One at a time, 9 films that contain selenium are calculated with PBE0@PBE in GPAW 26.7.0 until one has an electron affinity of 3.118 eV, within 0.040 eV. These calculations use structures previously relaxed with PBEsol.

Known values of band gap from earlier calculations:

| candidate | crystal structure | film | band gap (eV) |
|---|---|---|---|
| ZnSe(110) | zinc blende | 8.0 Å | 3.64 |
| OsSbSe(010) | P2_1/c | 12.6 Å | 0.97 |
| Na2CdSnSe4(010) | C2/m | 8.0 Å | 3.07 |
| Bi2SeO2(101) | I4/mmm | 11.1 Å | 2.77 |
| MgZn2SeS2(11-20) | P3m1 | 5.9 Å | 4.30 |
| Ge3TeSeS(11-20) | P3m1 | 5.9 Å | 1.59 |
| GaAgSe2(110) | I-42d | 4.2 Å | 3.92 |
| MgZn2Te2Se(100) | Imm2 | 4.3 Å | 4.02 |
| Cd2SeS(11-20) | P3m1 | 8.4 Å | 3.29 |

Among films that contain selenium, a larger band gap mostly goes with lower values of electron affinity, according to earlier results. The search uses this.

The first result, for Cd2SeS(11-20), is 3.672 eV.

This is more than the target, which points toward a larger band gap. MgZn2SeS2(11-20), with 4.30 eV, gives 2.764 eV.

Through the last two results, a straight line meets the target near a band gap of 3.91 eV. GaAgSe2(110), with 3.92 eV, is closest of those left and gives 3.157 eV.

This crystal is the one looked for, found after three runs.